Finding the biaxial strain in the (001) plane that gives Cs2SnCl6 (Fm-3m) the wanted volume per atom

To find at which biaxial strain in the (001) plane the volume per atom of Cs2SnCl6 (Fm-3m) comes to 30.414 Å³, within 0.030 Å³, we ran calculations with PBEsol in VASP. Calculations can be run only at the following settings: -1, -0.5, 0, +0.5 and +1 %.

The first run, at 0 %, gives 30.763 Å³. The value so far is too high. Since stretching a crystal usually gives it more volume, the next run moves to -0.5 %, which gives 30.593 Å³. A straight line through the last two runs reaches the target at about -1.03 %. The nearest available setting is -1 %, which gives 30.433 Å³. This meets the tolerance, and no further runs are needed.

For reference, all runs are collected in the following table in the order they were made.

| strain (%) | volume per atom (Å³) |
|---|---|
| 0 | 30.763 |
| -0.5 | 30.593 |
| -1 | 30.433 |